At which biaxial strain in the (100) plane does the mean nearest-neighbour distance of Ag2GeS3 (Cmc2_1) reach 2.306 Å, within 0.001 Å? Calculations with PBEsol in VASP 6.6.1 answer this. Calculations are available only at the following settings: 0, +0.8, +1.6 and +2.4 %.

The search begins at 0 %, where the result is 2.303 Å. The value so far is too low. Since stretching a crystal usually moves its atoms apart, the next setting should lie on the side this indicates, so we try +1.6 %. It gives 2.308 Å. A straight line through the last two runs reaches the target at about +0.96 %. The nearest available setting is +0.8 %, which gives 2.305 Å. This is within the tolerance of the target, so the search ends here.